Sought is a crystal among 11 films with (110) faces whose surface energy is 1.127 J/m² (within 0.070 J/m²). Candidates are calculated one after the other with SevenNet-0+D3(BJ), using SevenNet. For reference, mean nearest-neighbour distance is listed below for all candidates, taken from calculations made earlier.

```
candidate	crystal structure	film	mean nearest-neighbour distance (Å)
MgSnP2(110)	I-42d	4.2 Å	2.4646
InAlN2(110)	I-42d	6.7 Å	1.9094
SrB6(110)	Pm-3m	5.9 Å	1.8882
LaOF(110)	half-Heusler	8.2 Å	2.3424
Cs3I2Br(110)	P4/mmm	6.3 Å	3.7842
GaSb(110)	zinc blende	6.4 Å	2.6345
Cs2TiBr2Cl4(110)	Imm2	12.0 Å	2.6782
SiCO4(110)	C222_1	4.5 Å	1.4379
Sc2Si2O7(110)	C2/m	15.2 Å	1.7156
InP(110)	zinc blende	12.6 Å	2.5307
ZnO(110)	zinc blende	4.8 Å	1.9119
```

Earlier results for films with (110) faces show that those with a larger mean nearest-neighbour distance mostly have a lower surface energy. This was used to guide the choice of candidates. LaOF(110) is calculated first, and its surface energy comes out as 0.853 J/m². The result is below the target. ZnO(110), whose mean nearest-neighbour distance is smaller (1.9119 Å), is calculated next, and 1.178 J/m² is obtained. This crystal matches the target of 1.127 J/m² within the tolerance and is taken as the result of the search.